## Density of GaInS3 (R3c) as a function of biaxial strain in the (0001) plane

For GaInS3 (R3c), the density should be 4.807 g/cm³, within 0.020 g/cm³. Which biaxial strain in the (0001) plane gives this? r2SCAN calculations in the unnamed plane-wave code are used to find out. The available settings are -3, -1.5, 0, +1.5 and +3 %, and no others.

The calculation at +1.5 % comes first. It gives 4.527 g/cm³. The current value is too low. Physics tells us that stretching a crystal usually lowers its density. This points to 0 %, which gives 4.615 g/cm³. From the last two runs, a straight line puts the target at about −3.3 %. The nearest setting is −3 %. There we get 4.798 g/cm³. This is within the tolerance of the target value. We stop here after three runs.